For HfTi2WSi4 (Pm), which strain along [010] under uniaxial stress gives a volume per atom of 14.978 Å³ within 0.008 Å³? Calculations with PET-OMAD-S in UPET decide. Restriction: the setting is limited to -1, 0, +1 and +2 %.

First result, at 0 %, is 14.860 Å³.

Result so far: too low. Known relation: stretching a crystal usually gives it more volume. Next setting accordingly: +2 %. Value: 14.978 Å³.

This is within the tolerance, and the search ends.